# Finding a target effective hole mass among crystals that contain indium

Our goal is an effective hole mass of 1.27 mₑ, within 0.03 mₑ, among 8 crystals that contain indium. We compute the effective hole mass of one candidate after another with PBE in SIESTA. Before these calculations, we relax the crystal structures with PBEsol. Previous calculations supply the band gap for all candidates, which the table shows.

```
candidate   structure  band gap (eV)
Y4Sc3InN8        P2/m          0.375
ScGa2InO6       P-3m1          2.173
Y2In3N5          R-3m          1.201
Zn2In2CdO6        R3m          0.335
YSc3InN5           Cm          0.707
NaInTe2        I4/mcm          0.588
Al5InAs3P3         P1          1.501
Sc2In4O9           Cm          1.865
```

Among crystals that contain indium, a larger band gap mostly goes with a larger effective hole mass, according to earlier results. This guides our next pick.

We begin the search with Al5InAs3P3 and obtain 0.27 mₑ. Too low. A larger band gap should help, so we try ScGa2InO6 (2.173 eV) and get 2.12 mₑ. Linear estimate: a band gap of about 1.864 eV. Among the remaining crystals, Sc2In4O9 (1.865 eV) comes nearest, and its result is 1.26 mₑ. That value matches the target, 1.27 mₑ, and the search ends after three runs.